**Transverse speed of sound across crystals of space group P4/mmm: search for a target value**

We search 12 crystals of space group P4/mmm for a transverse speed of sound of 3.954 km/s, within 0.100 km/s, running SevenNet-l3i5 in SevenNet 0.13.0 on a single candidate at each step. The table below collects the mean nearest-neighbour distance of the candidates from earlier calculations.

```json
[
  {"candidate": "Ba3CdP2O", "mean nearest-neighbour distance (Å)": 2.579},
  {"candidate": "Ti2RuMo", "mean nearest-neighbour distance (Å)": 2.679},
  {"candidate": "CsLaSb2O7", "mean nearest-neighbour distance (Å)": 2.154},
  {"candidate": "Ba2TiVO6", "mean nearest-neighbour distance (Å)": 2.167},
  {"candidate": "Ni5SiAs", "mean nearest-neighbour distance (Å)": 2.409},
  {"candidate": "NaLaSi2O6", "mean nearest-neighbour distance (Å)": 1.954},
  {"candidate": "Sr2ScNbO6", "mean nearest-neighbour distance (Å)": 2.160},
  {"candidate": "Ca3ZnO4", "mean nearest-neighbour distance (Å)": 2.249},
  {"candidate": "SnPbSO2", "mean nearest-neighbour distance (Å)": 2.335},
  {"candidate": "Ba2TiWO6", "mean nearest-neighbour distance (Å)": 2.188},
  {"candidate": "Ba2SrHf3O9", "mean nearest-neighbour distance (Å)": 2.256},
  {"candidate": "HfVNi2", "mean nearest-neighbour distance (Å)": 2.588}
]
```

Earlier results for crystals of space group P4/mmm show that those with a larger mean nearest-neighbour distance mostly have a lower transverse speed of sound. This guides the choice of the next candidate.

For the first candidate, Ti2RuMo, the calculation yields a transverse speed of sound of 2.475 km/s.

The result lies below the target. We move to a smaller mean nearest-neighbour distance and take SnPbSO2 (2.335 Å), which yields 2.582 km/s.

Since the value is too low, the next choice is NaLaSi2O6, with a smaller mean nearest-neighbour distance of 1.954 Å. The calculation returns 4.165 km/s.

Too high, so we turn to Sr2ScNbO6, whose mean nearest-neighbour distance of 2.160 Å is larger. It gives 3.993 km/s.

With this result, the crystal matches the target, and the search finishes.